# Selection from crystals that contain titanium on the basis of elastic constant C11

Which of 10 crystals that contain titanium has an elastic constant C11 of 346.29 GPa, within 10.00 GPa, was determined by calculating the elastic constant C11 of the candidates one by one with PET-OMat-S in UPET 0.3.1. For each candidate, the formation energy obtained in earlier calculations is summarized in the table below.

| candidate | structure | formation energy (eV/atom) |
|---|---|---|
| Ti2NbRu3 | P4/mmm | -0.56 |
| TiGeC2 | P6_3mc | 0.20 |
| TiVMoN3 | P3m1 | -1.00 |
| TiCoCuAg | P4mm | -0.05 |
| TiPtRuW | P4mm | -0.32 |
| Ti6GaSn | P-6m2 | -0.30 |
| TiAlMoC | P-3m1 | -0.49 |
| ZrTi4N5 | I4/m | -1.75 |
| TiVSi | R3m | -0.09 |
| Ti2TaRu3 | P4/mmm | -0.61 |

Among crystals that contain titanium, a higher formation energy has been found in earlier results to go mostly with a lower elastic constant C11, and the selection was guided accordingly.

The calculation for ZrTi4N5, chosen as the first candidate, yielded 474.95 GPa. A crystal with a higher formation energy was required, since the result was too high. For Ti2TaRu3, with -0.61 eV/atom, the calculation yielded 346.49 GPa. This crystal is therefore the one that was sought, and the search was ended.